In this example, the question is at which pressure the density of Ir (fcc) reaches 23.178 g/cm³, within 0.030 g/cm³. To answer it, we run calculations with PET-OMAD-S in UPET. In this tutorial, the only settings we can run are 0, 4, 8 and 12 GPa.

As a first run, we take 0 GPa. This gives 22.744 g/cm³. So far the value is too low. Since pressure raises the density, the next setting should lie on the side this points to, so we try 4 GPa. It gives 22.967 g/cm³. Next, we draw a straight line through the last two points. It meets the target near 7.8 GPa, so we run at 8 GPa, the closest setting, and get 23.186 g/cm³. We are now within the tolerance, which ends the search after three runs.